**HfW2 (cubic Laves): setting the density by changing the strain along [111] under uniaxial stress**

This search looks for the strain along [111] under uniaxial stress at which the density of HfW2 (cubic Laves) comes to 16.425 g/cm³, within 0.010 g/cm³. Each run uses PET-OMat-S in UPET 0.3.1. Only the values 0, +1, +2 and +3 % can be sampled in the calculations.

We start at +1 %. The result is 16.357 g/cm³. The value is too low at this point. We moved to 0 %, since stretching a crystal usually lowers its density. The new value is 16.422 g/cm³. The result is within the tolerance, so the search stops. In total we made two runs.